Here we look for a crystal among 17 crystals that contain zirconium with a formation energy of −1.3278 eV/atom, within 0.1000 eV/atom, calculating the formation energy with PBEsol in VASP candidate by candidate.

To guide the choice, the mean atomic mass is known for all candidates:

| candidate | structure | mean atomic mass (u) |
|---|---|---|
| Zr2Ta3C5 | C2/m | 78.54 |
| Zr2CuPt | P4/mmm | 110.27 |
| ZrCrMoN3 | Imm2 | 46.87 |
| Zr2HfN3 | C2/c | 67.16 |
| Zr4HfO10 | I4/m | 46.89 |
| ZrMoTe8 | P422 | 120.80 |
| ZrZnCu2S4 | I-42m | 51.49 |
| ZrFe2C | Heusler | 53.73 |
| ZrHfN2O | I4mm | 62.75 |
| Zr2HfPb3Se9 | P3m1 | 112.89 |
| ZrSn3Te8 | R-3m | 122.35 |
| Zr4Hf2P5C | P3m1 | 74.06 |
| ZrRu2PbO6 | P4/mmm | 59.66 |
| ZrAuSiAs | P4/nmm | 97.80 |
| CaZrIr4 | Pmma | 150.03 |
| ZrVNiSi2 | I-4m2 | 51.41 |
| BaSrZrSnO6 | I4/mmm | 53.09 |

In earlier results for crystals that contain zirconium, the ones with a higher mean atomic mass mostly had a higher formation energy as well. This serves as a guide for the search. A first calculation for BaSrZrSnO6 yields a formation energy of −2.8527 eV/atom. To bring the value up, a crystal with a higher mean atomic mass is needed. ZrAuSiAs, with a mean atomic mass of 97.80 u, gives −0.5604 eV/atom. The last two results, joined by a straight line, suggest a mean atomic mass of about 82.83 u. Next is therefore Zr2Ta3C5, at 78.54 u, the nearest remaining candidate, giving −0.8030 eV/atom. Too high. Moving to a lower mean atomic mass, the next choice is ZrHfN2O (62.75 u), which yields −2.2854 eV/atom. A linear estimate based on the last two results gives a mean atomic mass of about 72.95 u. Since Zr4Hf2P5C is nearest among those left, at 74.06 u, it is calculated next and gives −1.2901 eV/atom. So this is the crystal in question, and the search stops after five runs.